### Adjusting the biaxial strain in the (010) plane to bring Sc3Ir2RuP3 (Amm2) to a target density

Aim: find the biaxial strain in the (010) plane at which Sc3Ir2RuP3 (Amm2) has a density of 8.970 g/cm³ (tolerance 0.020 g/cm³). Method: LDA, run in SIESTA. We are restricted to -2, -1, 0, +1 and +2 %. Any other setting cannot be run.

At 0 % the result is 9.079 g/cm³. +2 % next, because the value is too high and stretching a crystal usually lowers its density. Result: 8.848 g/cm³. A straight line through the last two runs reaches the target at about +0.9 %. Nearest available setting is +1 %, which gives 8.963 g/cm³. Inside the tolerance, so search finished. Total: three runs.